**Which thickness of a film with (10-10) faces gives Cr2GaC (P6_3/mmc) the wanted work function**

Using the unnamed code with PBEsol, we vary the thickness of a film with (10-10) faces for Cr2GaC (P6_3/mmc) until its work function comes to 4.027 eV, within 0.003 eV. Runs are possible only at 4.9, 7.4, 9.8 and 12.3 Å, so the answer is limited to these settings.

The search begins at 7.4 Å, which gives 4.032 eV. Too high, but a single run does not tell us the direction. At 12.3 Å the result is 3.997 eV. The target sits between the runs at 7.4 Å and 12.3 Å. At 9.8 Å, between them, the value is 4.025 eV. That meets the target of 4.027 eV within the tolerance. The search ends after three runs.